For CsPbBr3 (cubic perovskite), which share of Pb replaced by Sn gives a mean nearest-neighbour distance of 3.1379 Å, within 0.0040 Å? I find out by running PBEsol calculations in VASP 6.6.1. Keep in mind that the calculations cover just 0, 33.3, 66.7 and 100 %. Values in between were not computed.

At 0 %, the first result is 3.1783 Å. Too high on the first run, at a setting that cannot be pushed further: so the remaining candidates all lie on one side. The next run uses 33.3 % and gives 3.1456 Å. I moved in the right direction but fell short, so the next run is at 100 %, further on. It gives 3.1189 Å. The linear estimate from the last two runs is about 53 %. I use 66.7 %, the nearest available setting, which gives 3.1258 Å. I have to stop without a setting that fits. 33.3 % and 66.7 % sit next to each other and bracket 3.1379 Å, but each result is outside the tolerance. Of the two, 33.3 % comes closest at 3.1456 Å. On a straight line between them, the target would be met at about 46 %.